The task is to pick from 16 crystals that contain calcium the one whose elastic constant C11 is 182.44 GPa, to within 9.00 GPa. Each candidate in turn is calculated with SevenNet-l3i5, using SevenNet. Earlier calculations give the mean nearest-neighbour distance of each candidate:

```
candidate,structure,mean nearest-neighbour distance (Å)
Ca3TiAs2C,P-6m2,2.64
SrCa3O4,R-3m,2.46
Sr2CaRu3O9,P4/mmm,2.14
CaHfSO2,P4/mmm,2.32
CaZn2Ga2,P4/nmm,2.67
CaPb3,Cu3Au type,3.52
Ca2ZrTiO6,P4/mmm,2.15
CaSc2TiO6,R3,2.03
Ca3TiBi2C,P-6m2,2.76
Ca6GeSnO2,P4/mmm,2.59
BaCaFe2O6,P4/mmm,2.11
Na3CaLuSe4,P-43m,2.79
Ca6MgTl,R-3m,3.49
Ca3ZnO4,P4/mmm,2.25
SrCa2P2,P-3m1,2.93
Ca3Ag2,P4/mbm,3.14
```

Earlier results on crystals that contain calcium show mean nearest-neighbour distance and elastic constant C11 moving in opposite directions in most cases. So a larger mean nearest-neighbour distance points to a lower elastic constant C11.

First comes CaPb3, with a result of 41.46 GPa.

The result falls short of the target, so a smaller mean nearest-neighbour distance is needed. Na3CaLuSe4 has 2.79 Å and gives 46.11 GPa.

Since the value is too low, the next candidate has a smaller mean nearest-neighbour distance. That is Ca2ZrTiO6, with 2.15 Å. Its result is 278.34 GPa.

Assuming a straight line through the last two results, the target lies at a mean nearest-neighbour distance of about 2.41 Å. We pick SrCa3O4, whose mean nearest-neighbour distance of 2.46 Å is closest, and get 178.29 GPa.

So SrCa3O4 is the answer, with 178.29 GPa. In total, four runs were needed.